### Finding a crystal with a wanted electron affinity among films that contain selenium

The question is which of 12 films that contain selenium has an electron affinity of 4.288 eV, within 0.050 eV. We calculate the electron affinity with r2SCAN in GPAW 26.7.0, one candidate at a time.

The table below lists the band gap of each candidate, taken from earlier calculations.

```json
[
  {"candidate": "Al2Se3(010)", "crystal structure": "Cc", "film": "13.4 Å", "band gap (eV)": 2.42},
  {"candidate": "Cd3SeS2(100)", "crystal structure": "Imm2", "film": "8.4 Å", "band gap (eV)": 1.96},
  {"candidate": "Hg3Te2Se(100)", "crystal structure": "I-4m2", "film": "4.5 Å", "band gap (eV)": 1.29},
  {"candidate": "BaSe(001)", "crystal structure": "rock salt", "film": "16.7 Å", "band gap (eV)": 2.27},
  {"candidate": "TlSe(101)", "crystal structure": "I4/mcm", "film": "10.8 Å", "band gap (eV)": 0.88},
  {"candidate": "BeCd4Te3Se2(010)", "crystal structure": "Cm", "film": "8.6 Å", "band gap (eV)": 2.00},
  {"candidate": "SrMgSe2(110)", "crystal structure": "P4/mmm", "film": "8.9 Å", "band gap (eV)": 1.57},
  {"candidate": "MgCd2Te2Se(010)", "crystal structure": "Cm", "film": "6.7 Å", "band gap (eV)": 2.27},
  {"candidate": "ZnHgSeS(11-20)", "crystal structure": "R3m", "film": "4.0 Å", "band gap (eV)": 2.16},
  {"candidate": "ZnHgSe2(11-20)", "crystal structure": "R3m", "film": "10.4 Å", "band gap (eV)": 1.24},
  {"candidate": "CdHgSeS(11-20)", "crystal structure": "P3m1", "film": "8.5 Å", "band gap (eV)": 1.57},
  {"candidate": "Cd2SeS(10-10)", "crystal structure": "P6_3mc", "film": "11.0 Å", "band gap (eV)": 1.21}
]
```

We let earlier results guide the search. For films that contain selenium, those with a larger band gap have mostly shown a smaller electron affinity.

A first run for BaSe(001) yields 2.149 eV.

This falls short of the target. A candidate with a smaller band gap is needed, and Cd2SeS(10-10), with a band gap of 1.21 eV, gives 4.612 eV.

From a linear estimate through the last two points, the target corresponds to a band gap near 1.35 eV. The closest candidate left is Hg3Te2Se(100), at 1.29 eV, which yields 3.991 eV.

The target lies higher, so we went to a crystal with a smaller band gap: ZnHgSe2(11-20), at 1.24 eV, which gives 4.482 eV.

After four runs, we stop here without a suitable crystal. To meet the target of 4.288 eV, the band gap should lie between 1.24 eV and 1.29 eV, as both our results and the search rule indicate. No remaining candidate has band gap in that interval. The closest we came was ZnHgSe2(11-20), with 4.482 eV.